**Target volume per atom for Si (diamond): search over strain along [111] under uniaxial stress**

The aim is to find the strain along [111] under uniaxial stress at which Si (diamond) has a volume per atom of 19.81 Å³, to within 0.02 Å³. Calculations use PBEsol in VASP. We can run the calculation at -3, -2, -1 and 0 %, but not at any other setting.

The first run, at 0 %, gives 20.07 Å³. Setting -2 % is tried next and gives 19.82 Å³. The choice follows from the last result being too high, since stretching a crystal usually gives it more volume. The result is close enough to 19.81 Å³, and no further runs are needed.